Searching crystals of space group Im-3m for a target longitudinal speed of sound

This page records a search among 14 crystals of space group Im-3m for a longitudinal speed of sound of 5.52 km/s, with a tolerance of 0.20 km/s. Each candidate is calculated in turn with PBEsol in the unnamed code.

We already have the mean nearest-neighbour distances of all the candidates from earlier work:

```
candidate,mean nearest-neighbour distance (Å)
Rb4Br3Cl,3.4913
HfV3Co4,2.5375
Al4RhRu3,2.5757
Al4Ni3Ru,2.5071
Cs4BrCl3,3.5648
Th4AsP3,3.0593
Ta3Mo5,2.7528
V7Cu,2.5452
Th4As3P,3.1005
V7Pt,2.5705
Al4Co3Ni,2.4552
Al4NiRu3,2.5551
K4I3Cl,3.5802
InNi4Ge3,2.5779
```

For crystals of space group Im-3m, previous results suggest that the longitudinal speed of sound is usually lower when the mean nearest-neighbour distance is larger. This steers the search.

For Al4RhRu3, the first candidate, the calculated longitudinal speed of sound is 6.76 km/s. Since the value is too high, a crystal with a larger mean nearest-neighbour distance comes next. That is Th4AsP3, at 3.0593 Å, and it yields 4.17 km/s. The last two results, taken on a straight line, reach the target at a mean nearest-neighbour distance of approximately 2.8072 Å. The candidate closest to this value is Ta3Mo5 (2.7528 Å), for which the result is 5.44 km/s. This is the crystal we were looking for, so the search ends here.